Calculations with PET-OMAD-S in UPET show at which biaxial strain in the (010) plane the maximum zone-centre phonon frequency without LO shift of VW3 (Cmmm) comes to 255.14 cm⁻¹, within 0.90 cm⁻¹. The available settings are 0, +0.8, +1.6 and +2.4 %. No others can be used.

First, a run at 0 %. It gives 272.23 cm⁻¹. The search started from an extreme setting. That run gave a value that was too high. All remaining settings therefore lie on one side. The next choice was +1.6 %, which gave 260.00 cm⁻¹.

A straight line through the last two runs reaches the target at about +2.24 %. The nearest available setting is +2.4 %. It gives 254.81 cm⁻¹. This meets the target of 255.14 cm⁻¹ within the tolerance. The search ends after three runs.